Screening crystals of space group P3m1 that contain germanium for a target density

Among 13 crystals of space group P3m1 that contain germanium, we seek one with a density of 3.537 g/cm³ (within 0.200 g/cm³). Candidates are calculated singly, with PBEsol in GPAW 26.7.0, until one meets this. The mean atomic mass is already known for every candidate and is listed in the table below.

```
candidate,mean atomic mass (u)
Si7Ge,33.65
Si4GeC,32.83
GeSnPb2,151.44
Ge11C,67.58
Ge2Sn5C3,77.48
Ge2SnPb5C4,112.33
Si4Ge3Sn2C3,50.31
Si2Ge,42.93
GeSn2C5,46.26
BaGeCO,59.49
TiGe3O8,32.81
Si3GeC4,25.62
Si7Ge3Sn2,54.33
```

Within crystals of space group P3m1 that contain germanium, earlier calculations suggest that a higher mean atomic mass usually comes with a higher density. That tendency guides which candidate is tried next. First, Ge11C is calculated, giving 5.305 g/cm³. The result is above the target. We therefore move to a lower mean atomic mass and take Si7Ge (33.65 u), which gives 2.737 g/cm³. The last two results, taken on a straight line, point to a mean atomic mass of about 44.22 u. We therefore take Si2Ge, whose mean atomic mass of 42.93 u is nearest, and obtain 3.401 g/cm³. Since this agrees with 3.537 g/cm³, the crystal sought has been found, after three runs.